### Search over thickness of a film with (110) faces for a target electron affinity of CdO (zinc blende)

Target: electron affinity of CdO (zinc blende) equal to 4.7 eV (tolerance 0.1 eV). Varied: thickness of a film with (110) faces. Method: PBE, GPAW. Before the property calculations, each structure was relaxed with r2SCAN. The data set contains runs at 5.4, 7.2, 9 and 10.8 Å and at no other settings.

A first calculation at 10.8 Å gives 5.2 eV. The search started at an end of the setting range. That run gave a value above the target, so the remaining candidates all lie on one side of it. 9 Å is next and gives 5.1 eV. The change was in the right direction but short of the target. At 7.2 Å, the result is 5.0 eV. The value moved toward the target but did not reach it, so 5.4 Å is tried next. It gives 4.7 eV. This value meets the target within the tolerance, and the search is finished after four runs.